## Finding the share of Sb replaced by Bi at which Sb (bcc) reaches the wanted volume per atom

Using PBEsol in GPAW 26.7.0, we search for the share of Sb replaced by Bi at which the volume per atom of Sb (bcc) equals 28.0 Å³ within 0.2 Å³. The available settings are limited to 0, 25, 50, 75 and 100 %.

We start at 100 % and obtain 30.0 Å³. Result of the first run: too high, at the end of the range of settings. The search therefore continues on the one remaining side, with 75 %, which gives 29.0 Å³. By a straight line through the last two points, the target lies near 50 %. At 50 %, the closest available, the result is 28.0 Å³. The result meets the target of 28.0 Å³ within tolerance, and the search is complete.